Objective: find the share of Pd replaced by Ru at which the mean nearest-neighbour distance of Ni2Pd3PtSi3 (Amm2) reaches 2.355 Å, within 0.007 Å. Method: MACE-MPA-0 calculations in MACE 0.3.16. Only the settings 0, 33.3, 66.7 and 100 % can be run.

The search starts at 33.3 %, which gives 2.370 Å. The value is too high, and the direction of change is not yet known. A second run at 66.7 % gives 2.335 Å. The results for the adjacent settings 33.3 % and 66.7 % enclose 2.355 Å, yet each lies outside the tolerance. The closest result belongs to 33.3 % and amounts to 2.370 Å. Joining the two results by a straight line gives an estimate of about 48 % for the target.